## Tuning the lattice parameter c of Ge2N2O (Cmc2_1) by share of Ge replaced by Si

We want the share of Ge replaced by Si at which Ge2N2O (Cmc2_1) has a lattice parameter c of 5.025 Å, with a tolerance of 0.010 Å. Each run is a PBE calculation in VASP. Runs can be done at 0, 25, 50, 75 and 100 %, and at no other setting.

We start at 100 %. The result is 4.896 Å. The result of the first run, made at the edge of the range of settings, was below the target. This leaves settings on one side only. Of these, 75 % is run next, with the result 4.961 Å. The linear estimate from the last two runs is about 50 %. At 50 %, the nearest available setting, the result is 5.029 Å. No further runs are needed, because this value is within the tolerance. In total, the search took three runs.

The table below lists all runs described above, in the order in which they were made.

<table>
<tr><th>share replaced (%)</th><th>c (Å)</th></tr>
<tr><td>100</td><td>4.896</td></tr>
<tr><td>75</td><td>4.961</td></tr>
<tr><td>50</td><td>5.029</td></tr>
</table>